## Searching among crystals that contain indium for a target elastic constant C33

The task is to find, among 11 crystals that contain indium, a crystal whose elastic constant C33 is 66.62 GPa, within 7.00 GPa. Each candidate is calculated in turn with SevenNet-0 as implemented in SevenNet. As a starting point, the table below gives the volume per atom of each candidate, taken from earlier calculations.

```json
[
  {"candidate": "AlGa2In2As5", "structure": "R3m", "volume per atom (Å³)": 26.1},
  {"candidate": "AlGa3In2As6", "structure": "P3m1", "volume per atom (Å³)": 25.7},
  {"candidate": "AlGaIn2Se6", "structure": "P-6m2", "volume per atom (Å³)": 25.4},
  {"candidate": "Zr2InC", "structure": "P6_3/mmc", "volume per atom (Å³)": 18.6},
  {"candidate": "InAg5AsO6", "structure": "P312", "volume per atom (Å³)": 13.9},
  {"candidate": "InFe2Co4Ge", "structure": "R-3m", "volume per atom (Å³)": 12.5},
  {"candidate": "Sc2AlGa3In2O12", "structure": "R3", "volume per atom (Å³)": 11.0},
  {"candidate": "In7As6P", "structure": "R3m", "volume per atom (Å³)": 29.1},
  {"candidate": "In7Cu4Sb", "structure": "R3m", "volume per atom (Å³)": 22.2},
  {"candidate": "Li2ScInO4", "structure": "I-4m2", "volume per atom (Å³)": 10.9},
  {"candidate": "InFe2Co4Pb", "structure": "R-3m", "volume per atom (Å³)": 13.6}
]
```

Earlier results for crystals that contain indium show a tendency for the elastic constant C33 to be lower when the volume per atom is larger. This is used to guide the selection.

We start with Zr2InC, which gives 175.07 GPa. With the result above the target, we continue with AlGa2In2As5, whose volume per atom is larger at 26.1 Å³. It gives 87.91 GPa. A straight line through the last two results puts the target at a volume per atom of about 27.9 Å³. Of the crystals left, In7As6P comes nearest, with 29.1 Å³, and gives 67.72 GPa. With this result, the crystal sought has been found, after three runs in total.